### Finding the strain along [0001] under uniaxial stress that gives B2SbP (R3m) a target bulk modulus

This page tracks a search for the strain along [0001] under uniaxial stress that brings the bulk modulus of B2SbP (R3m) to 140.8 GPa within 1.0 GPa, with each run done in Quantum ESPRESSO at the PBEsol level. Runs are only possible at the following settings: -3, -1.5, 0, +1.5 and +3 %.

The first run, at 0 %, gives 128.9 GPa.

That is below the target. To see which way the value moves, we also ran at +1.5 % and obtained 122.7 GPa.

From a straight line through the previous two points, the target should lie at roughly −2.9 %. Running at the nearest setting, −3 %, gives 140.8 GPa.

This meets the tolerance, and the search is finished.

Taken together, the calculations above make up the following sequence of runs.

```json
[
  {"strain (%)": 0, "bulk modulus (GPa)": 128.9},
  {"strain (%)": 1.5, "bulk modulus (GPa)": 122.7},
  {"strain (%)": -3, "bulk modulus (GPa)": 140.8}
]
```